Screening crystals that contain bromine for a target band gap

Here the candidates are 9 crystals that contain bromine, and the target is a band gap of 1.353 eV within 0.050 eV. We compute it with PBE in PySCF 2.15.1 for one crystal at a time. The crystal structures had been relaxed with PBE+D3(BJ) before these calculations.

For each candidate we already have the mean atomic mass, which is shown here.

<table>
<tr><th>candidate</th><th>structure</th><th>mean atomic mass (u)</th></tr>
<tr><td>NbS2Br2</td><td>C2/m</td><td>63</td></tr>
<tr><td>InAuBr2</td><td>P3m1</td><td>118</td></tr>
<tr><td>NbSe2Br2</td><td>C2/m</td><td>82</td></tr>
<tr><td>AgAuBr2</td><td>P3m1</td><td>116</td></tr>
<tr><td>NbSeSBr2</td><td>Cm</td><td>73</td></tr>
<tr><td>MoPBr</td><td>R3m</td><td>69</td></tr>
<tr><td>NbBiBr8</td><td>C2/m</td><td>94</td></tr>
<tr><td>Nb2Se3SBr4</td><td>Cm</td><td>77</td></tr>
<tr><td>Nb2SeS3Br4</td><td>Cm</td><td>68</td></tr>
</table>

Among crystals that contain bromine, a higher mean atomic mass has so far mostly gone with a smaller band gap. This guides the choice of the next candidate. The first calculation, for Nb2SeS3Br4, gives 1.132 eV. As the value falls short of the target, the next candidate is chosen with a lower mean atomic mass. This is NbS2Br2 (63 u), which yields 1.370 eV. So this is the crystal we were looking for.